Among 12 crystals that contain arsenic, I searched for one with a mean nearest-neighbour distance of 2.897 Å, within 0.020 Å. The calculations used PBE in VASP, one candidate per run.

Each candidate's mean atomic mass is already available. I list them below.

| candidate | structure | mean atomic mass (u) |
|---|---|---|
| Ga4InSb4As | R3m | 95.57 |
| Al5In2As6P | Cm | 60.36 |
| AlInBiAs | P3m1 | 106.43 |
| K3Cu3As2 | R-3m | 57.22 |
| Mg7MnAs4 | P-42m | 43.73 |
| SrAgAs | P6_3/mmc | 90.14 |
| In2B2AsP3 | Fmm2 | 52.39 |
| Al2GaAs2P | P3m1 | 50.75 |
| Ga6InSb4As3 | R3m | 88.93 |
| La2Au2SnAs | P-6m2 | 144.23 |
| MnNiAs2 | P-3m1 | 65.87 |
| InAs | Pa-3 | 94.87 |

I went by a trend seen in earlier results for crystals that contain arsenic. Those with a higher mean atomic mass mostly have a larger mean nearest-neighbour distance.

The first candidate is Al2GaAs2P. Its mean nearest-neighbour distance comes out as 2.429 Å. That is too low. So the next candidate has a higher mean atomic mass: AlInBiAs, at 106.43 u. It gives 2.681 Å. This falls short. La2Au2SnAs has a higher mean atomic mass, 144.23 u, so I tried it next. It gives 2.913 Å. This is the one. The search among the crystals stops here.